### Target maximum gap near the Fermi level among point defects in crystals that contain nitrogen

The question is which of 11 point defects in crystals that contain nitrogen reaches a maximum gap near the Fermi level of 2.972 eV, within 0.070 eV. I compute the candidates one by one with rev-vdW-DF2 in VASP.

Earlier calculations provide the distance to the site's neighbours for each candidate, as follows.

| candidate | crystal structure | defect | mean distance to neighbours (Å) |
|---|---|---|---|
| BN | Fmm2 | O-doped, +0.75% biaxial strain in the (010) plane, cell of 24 atoms | 1.506 |
| AlBN2 | Cm | C-doped, cell of 32 atoms | 1.543 |
| CuPN2 | I-42d | 25% Ge | 2.392 |
| Al2B3N5 | Cm | 20% C | 1.565 |
| ReNCl4 | I4 | W-doped, cell of 24 atoms | 1.768 |
| Ge3N4 | P6_3/m | Se-doped, cell of 42 atoms | 2.012 |
| AgNO2 | Imm2 | Cd-doped, cell of 32 atoms | 2.392 |
| CdCN2 | R-3m | 25% Ga | 2.269 |
| AlB3N4 | Pm | Hg-doped, cell of 32 atoms | 2.194 |
| InB5N6 | Cm | 16.7% C | 1.582 |
| H6C6Br3N | P2_1/m | S-doped, cell of 32 atoms | 1.707 |

In earlier results for point defects in crystals that contain nitrogen, the maximum gap near the Fermi level mostly falls as the distance to the site's neighbours rises, so a larger distance to the site's neighbours points to a smaller maximum gap near the Fermi level. I picked candidates on that basis. My first calculation is for Cd-doped AgNO2 and gives 0.978 eV. The last result falls short, so I turn to O-doped BN, whose distance to the site's neighbours of 1.506 Å is smaller. This gives 3.005 eV. This crystal meets the target of 2.972 eV, which ends the search.